## Target band gap within crystals of two elements: candidate search

Among 12 crystals of two elements, one with a band gap of 3.704 eV within 0.400 eV is searched for. Each candidate is calculated in turn with G0W0@PBE using VASP. All structures had been relaxed with r2SCAN before the values were calculated. Each candidate is listed below together with its known mean atomic mass.

```
candidate,structure,mean atomic mass (u)
Na2Se,antifluorite,41.65
YO,rock salt,52.45
Si7Sn,I-42m,39.41
OsSi,P2_13,109.16
LiCl,wurtzite,21.20
KF,rock salt,29.05
PtRu,P4/mmm,148.07
Si2Sn,Imm2,58.29
BaTe,rock salt,132.47
SiSn,zinc blende,73.40
TaAl3,I4/mmm,65.47
SiGe,wurtzite,50.36
```

The choice is guided by a trend seen in earlier results for crystals of two elements: as the mean atomic mass rises, the band gap mostly falls.

A band gap of 8.793 eV is obtained for LiCl, the first candidate. Since the value is too high, SiSn is calculated next for its higher mean atomic mass of 73.40 u. The result is 0.901 eV. A straight line through the last two points meets the target at a mean atomic mass of about 54.86 u. The nearest remaining crystal is YO (52.45 u), which gives 0.000 eV. The result for YO moved away from the target, against the rule of thumb, so the mean atomic mass is not all that counts. The search is continued. Since the value is too low, KF is calculated next for its lower mean atomic mass of 29.05 u. The result is 9.789 eV. A linear estimate from the last two results places the target near a mean atomic mass of 43.60 u. The closest remaining candidate, Na2Se at 41.65 u, yields 3.689 eV. The crystal sought is thus identified after five runs.